## Controlling the lattice parameter a of InAs (wurtzite) with the share of In replaced by Ga

To find the share of In replaced by Ga at which InAs (wurtzite) has a lattice parameter a of 4.211 Å (within 0.020 Å), I ran PBEsol calculations in the unnamed code. Calculations can only be done at 0, 25, 50, 75 and 100 %.

I started at 0 %, which gives 4.297 Å. The first result, taken at the outermost setting, exceeded the target. The search can only move one way from there, so 25 % followed, giving 4.221 Å. This is close enough to 4.211 Å, and the search ends after two runs.